The transverse speed of sound of crystals of space group Fmm2 and a search for a chosen value

My aim was to find a crystal among 12 crystals of space group Fmm2 with a transverse speed of sound of 3.048 km/s, allowing a deviation of 0.070 km/s. Each candidate was calculated separately with MACE-MPA-0 in MACE. The following table shows the volume per atom of the candidates, as known from earlier calculations.

```
candidate    volume per atom (Å³)
Ta10Si3Ge3                   16.2
SrCuGe3                      20.8
Ti2W2C3N                     10.3
Ga2Ag2TeSe3                  27.1
TaNb7C8                      11.8
ZrHf6TaN8                    11.6
CoNi2PtB2                     9.7
V3MoSi2                      13.3
Ta2V2CN3                     10.1
Ta2V2C3N                     10.4
Al2B2Sb3P                    21.2
FeCoNi2B2                     8.8
```

For crystals of space group Fmm2, earlier results suggest that the transverse speed of sound is mostly lower when the volume per atom is larger. I used this rule to pick candidates.

For Ga2Ag2TeSe3, the first candidate, I got a transverse speed of sound of 1.565 km/s.

Since the result was below the target, I moved to a smaller volume per atom and tried Ta10Si3Ge3 (16.2 Å³), which gave 3.073 km/s.

This crystal is the one I was looking for, so the search ended there.